# The biaxial strain in the (001) plane at which In5AsP2N2 (I-4m2) attains a chosen density

For In5AsP2N2 (I-4m2), we searched for the biaxial strain in the (001) plane that brings the density to 5.57 g/cm³, allowing a deviation of 0.01 g/cm³, using PBEsol as implemented in CP2K 2026.2. Runs are available at -2, -1, 0, +1 and +2 % and at no other settings.

A first run at 0 % returns 5.61 g/cm³. The value so far is too high. Since stretching a crystal usually lowers its density, the next run moved to +2 %, which gave 5.54 g/cm³. From a straight line through the last pair of results, the target should be reached near +1.1 %. The nearest setting available to us is +1 %, and it yields 5.57 g/cm³. This meets the target of 5.57 g/cm³ within the tolerance, which concludes the search.